The following runs, performed with PBE in GPAW 26.7.0, seek the biaxial strain in the (001) plane that brings the minimum direct gap of Cd2PbF6 (I4/mmm) to 3.044 eV, with a tolerance of 0.020 eV. Calculations are available only at the following settings: -1.5, 0, +1.5 and +3 %.

The first run, at 0 %, gives 3.317 eV. The result lies above the target. To establish the direction of the trend, a second run is performed at +1.5 %, with the result 3.185 eV. A linear estimate based on the last two results places the target near +3.1 %. The closest setting that can be used is +3 %, and it yields 3.054 eV. This lies within the tolerance around the target of 3.044 eV, and the search ends after three runs.